The question is at which number of layers the electron affinity of PtS2 (CdI2 type) comes to 4.93 eV, within 0.02 eV. It is settled by PBE+D3(BJ) calculations run in GPAW. Runs are possible only at 1, 2, 3 and 4 layers.

The first run, at 3 layers, gives 4.87 eV. This falls short, and the right direction is not yet known. A second run at 4 layers gives 4.92 eV. Target reached within the tolerance after two runs, so no further runs are needed.